Which share of Te replaced by S brings the Debye temperature of ZnTe (zinc blende) to 352.6 K, within 6.0 K? PET-OMAD-S calculations in UPET give the answer. We can run at 0, 25, 50, 75 and 100 % only.

A first run at 75 % yields 297.6 K.
This is below the target. With a single run the direction is unclear, so 50 % is tried next: 275.8 K.
The last step moved away from the target, so the search turns to 100 %, on the other side. It gives 349.6 K.
That meets the target: at 100 %, the result is 349.6 K, after three runs.